The target is an in-plane stress of 11.0 GPa for NbC (rock salt), with a tolerance of 1.0 GPa. The setting varied is biaxial strain in the (001) plane, and each point is calculated with PBEsol in the unnamed plane-wave code. Runs are restricted to -1.6, -0.8, +0.8 and +1.6 %, with no intermediate settings possible.

At -0.8 %, the first calculation yields -6.4 GPa.

The value so far is too low. Since more stretching needs more tensile stress, the next run uses +1.6 %, which gives 11.1 GPa.

The tolerance is met, and the search concludes.

Interpolation between the runs puts the exact value of 11.0 GPa at about +1.586 %.